Screening crystals that contain magnesium for a target formation energy

Which of 9 crystals that contain magnesium has a formation energy of -1.0897 eV/atom, to within 0.0400 eV/atom? I answer it with MACE-MPA-0 in MACE, one candidate after another.

Earlier calculations give the mean nearest-neighbour distance for each candidate, listed below.

| candidate | structure | mean nearest-neighbour distance (Å) |
|---|---|---|
| MgSiN2 | Pna2_1 | 1.8370 |
| Mg4ZnCdO6 | P1 | 2.0021 |
| MgZnCu2O4 | Pmmm | 2.1217 |
| Mg3Te2S | P-3m1 | 2.8407 |
| Mg6TeSe5 | P31m | 2.6150 |
| Mg2Sn3O8 | C2/m | 2.0615 |
| MgTiPtO4 | Imma | 2.0047 |
| Mg5ZnSe6 | P4/mmm | 2.7266 |
| MgTi4ZnS8 | F-43m | 2.3844 |

The choice follows a trend from earlier results for crystals that contain magnesium: a larger mean nearest-neighbour distance mostly comes with a higher formation energy. I start with Mg6TeSe5, which gives -1.1996 eV/atom. The value is too low. Next is Mg5ZnSe6, with a larger mean nearest-neighbour distance of 2.7266 Å, and it gives -1.1080 eV/atom. This meets the target -1.0897 eV/atom within the tolerance, and the search ends with this crystal.